The question is which of the 16 films that contain selenium reaches a work function of 5.09 eV within 0.08 eV. Each candidate gets its own calculation with PBEsol in Quantum ESPRESSO.

The table below gives the mean nearest-neighbour distance of each candidate, taken from earlier calculations.

```
candidate          crystal structure                     film  mean nearest-neighbour distance (Å)
PdSeS(100)                    Pca2_1                   11.4 Å                                 2.27
Cs2NbCuSe4(100)                 Fddd                    7.2 Å                                 2.65
V2CoSe4(010)                    C2/m                    8.3 Å                                 2.34
NiCuSe2S2(110)                  P2/m                   11.6 Å                                 2.27
Cr2SeO3(100)                       –   9 Å, Se at the surface                                 1.92
NaCrSe2(11-20)                  R-3m                    5.6 Å                                 2.56
ScSe(001)                  rock salt                   16.2 Å                                 2.68
PdSe(11-20)                NiAs type                    3.8 Å                                 2.47
Nb3W3Se2O10(100)                   –  10 Å, Se at the surface                                 2.06
PtGeSe(100)                   Pca2_1                   12.0 Å                                 2.42
LaSe(110)                  rock salt                   12.8 Å                                 2.96
TlNi2Se2(101)                 I4/mmm                    7.3 Å                                 2.36
TlCu2Se2(101)                 I4/mmm                    3.7 Å                                 2.46
Zr2SeC(11-20)                   R-3m                    5.2 Å                                 2.38
SnPb2Te2Se(11-20)              P-3m1                    6.6 Å                                 3.01
Rb2Pd3Se4(010)                  Fddd                    8.3 Å                                 2.64
```

Among films that contain selenium, those with a larger mean nearest-neighbour distance mostly have a smaller work function. Earlier results show this. The search uses it. First comes PtGeSe(100), with a work function of 4.88 eV. The result lies below the target. Next is V2CoSe4(010), with a smaller mean nearest-neighbour distance of 2.34 Å. It gives 4.89 eV. This is below the target. A candidate with a smaller mean nearest-neighbour distance is needed, and NiCuSe2S2(110) (2.27 Å) is chosen. It gives 5.01 eV. NiCuSe2S2(110) meets the target with 5.01 eV. That took three runs.